SevenNet-l3i5 calculations with SevenNet locate the biaxial strain in the (0001) plane giving Al3As2P (P3m1) a mean nearest-neighbour distance of 2.4338 Å (tolerance 0.0008 Å). The accessible settings are restricted to 0, +0.5, +1 and +1.5 %.

The run at 0 % returns 2.4226 Å. The value is too low. Since stretching a crystal usually moves its atoms apart, the next setting is +1 %, which gives 2.4332 Å. This satisfies the tolerance, and the search is complete after two runs.